To identify a crystal with a maximum atomic spin moment of 6.90 μB (tolerance 0.01 μB) among 11 crystals that contain gadolinium, PBE+U calculations were run in VASP 6.6.1 for one candidate at a time. Earlier calculations had given the volume per atom of every candidate. These values are collected in the following table.

\begin{tabular}{lr}
\hline
candidate & volume per atom (Å³) \\
\hline
GdSClO4 (P2\_1/c) & 15.2 \\
Gd4InCo (F-43m) & 26.8 \\
LiGd2RuO6 (P2\_1/c) & 11.8 \\
GdMnIn4 (Cmcm) & 23.9 \\
GdGaSb2 (P6/mmm) & 26.3 \\
Gd2Ti2O7 (Fd-3m) & 12.3 \\
GdGaCo (Pnma) & 21.1 \\
Gd3AlO6 (Cmc2\_1) & 14.0 \\
Sr2GdBiO6 (P2\_1/c) & 15.7 \\
GdCu8As2P3 (Pmmn) & 15.2 \\
GdRuSi3 (Pm-3m) & 16.5 \\
\hline
\end{tabular}

Earlier results for crystals that contain gadolinium had shown a tendency for those with a larger volume per atom to have a larger maximum atomic spin moment as well, and the search made use of this.

The first candidate was GdMnIn4, for which the maximum atomic spin moment came out as 7.01 μB. Since the value exceeded the target, the next candidate had a smaller volume per atom. This was GdSClO4 (15.2 Å³), which gave 6.84 μB. The result was too low, so a crystal with a larger volume per atom was chosen next: GdGaCo, with a volume per atom of 21.1 Å³. It gave 6.96 μB. According to a linear estimate, the target corresponded to a volume per atom of about 18.2 Å³. The next candidate was GdRuSi3 (16.5 Å³), which gave 6.89 μB. This crystal was therefore the one sought, and the search ended.